The question is which of these 8 crystals that contain molybdenum has a maximum zone-centre phonon frequency without LO shift of 628.70 cm⁻¹, within 7.00 cm⁻¹. The maximum zone-centre phonon frequency without LO shift is calculated with PBEsol in the unnamed plane-wave code, one candidate at a time. The table lists the volume per atom for each candidate, as obtained in earlier calculations.

<table>
<tr><th>candidate</th><th>structure</th><th>volume per atom (Å³)</th></tr>
<tr><td>V2Mo</td><td>cubic Laves</td><td>13.9</td></tr>
<tr><td>NbMoN2</td><td>P6_3/mmc</td><td>10.2</td></tr>
<tr><td>Mo2C</td><td>CdI2 type</td><td>12.3</td></tr>
<tr><td>TaW2Mo</td><td>P4/mmm</td><td>16.0</td></tr>
<tr><td>Nb2Mo3N5</td><td>P-6m2</td><td>10.2</td></tr>
<tr><td>TiMo3N2</td><td>Imm2</td><td>11.7</td></tr>
<tr><td>AlCuMo</td><td>Imma</td><td>13.3</td></tr>
<tr><td>MoP2</td><td>C2/m</td><td>14.3</td></tr>
</table>

Among crystals that contain molybdenum, a larger volume per atom has mostly gone with a lower maximum zone-centre phonon frequency without LO shift in earlier results, so the next candidate is chosen accordingly.

I started with TaW2Mo and got a maximum zone-centre phonon frequency without LO shift of 234.57 cm⁻¹.

Too low. The next candidate is NbMoN2, whose volume per atom is smaller at 10.2 Å³, and it gives 624.50 cm⁻¹.

With this result inside the tolerance, the search is complete after two runs.